We looked for the biaxial strain in the (001) plane that brings the band gap of Al2GaAs2P (Cm) to 1.42 eV (tolerance 0.01 eV), calculating with PBE in VASP 6.6.1. Only -2.25, -1.5, -0.75 and 0 % can be used as settings for the runs.

At 0 % the result is 1.47 eV.

Starting from an extreme setting gave a value above the target. That leaves only the settings on one side, and −0.75 % comes next, at 1.42 eV.

Close enough to 1.42 eV, so the search is complete.